Finding a wanted shear modulus among crystals of three elements

Among 11 crystals of three elements, one is sought whose shear modulus equals 29 GPa within 4 GPa. Each candidate is calculated in turn with SevenNet-0 in SevenNet 0.13.0. The table below lists the mean nearest-neighbour distance of each candidate, taken from earlier calculations.

```
candidate                  mean nearest-neighbour distance (Å)
Si5SnC6 (P3m1)                                           1.916
Ni3Ag3Sn2 (Pmm2)                                         2.715
Mg4CdS5 (R3m)                                            2.475
NiCuRh (I4mm)                                            2.535
WMoSi4 (Imma)                                            2.606
Ga5InSb6 (R3)                                            2.708
CoPdGe (P4/nmm)                                          2.397
Co3Sn2Te2 (R-3m)                                         2.542
Ti6AlN7 (C2/m)                                           2.079
Zn5HgTe6 (Cm)                                            2.689
LiCdF3 (cubic perovskite)                                2.390
```

For crystals of three elements, earlier results show a general trend: where the mean nearest-neighbour distance is larger, the shear modulus is mostly lower. This trend guides the choice.

1. For the first candidate, Mg4CdS5, the calculated shear modulus is 21 GPa.
2. The result lies below the target, so the search turns to CoPdGe, whose mean nearest-neighbour distance of 2.397 Å is smaller. Its calculated value is 31 GPa.

That result is within the tolerance, so this is the crystal that was sought.